This exercise finds the biaxial strain in the (001) plane giving TaNbPdSe6 (Cm) a volume per atom of 22.711 Å³, within 0.060 Å³. All runs are rVV10 calculations in the unnamed plane-wave code. Only the settings -1.5, -0.75, 0, +0.75 and +1.5 % are available for runs.

Starting at 0 % gives 23.013 Å³.
It is known that stretching a crystal usually gives it more volume. The value so far is too high, so the next run uses −1.5 %, with a result of 22.462 Å³.
Fitting a straight line to the last two results puts the target near −0.82 %. The run at −0.75 %, the nearest setting, gives 22.736 Å³.
This meets the target of 22.711 Å³ within the tolerance, and the search stops.